I looked for the biaxial strain in its plane that gives WTeSe (single layer) a film height of 3.44 Å, allowing 0.01 Å either way. The calculations use r2SCAN+D3(BJ) in the unnamed plane-wave code. The available runs cover -2, -1, 0, +1 and +2 % and nothing in between.

Starting at 0 %, I obtain 3.47 Å.
That is too high, and one run does not tell me which way to go, so I try +2 % next. It gives 3.42 Å.
A linear estimate gives about +1.2 %. The nearest available setting is +1 %, and there the value is 3.44 Å.
So the answer is +1 %, where the value is 3.44 Å, close enough to 3.44 Å. I needed three runs.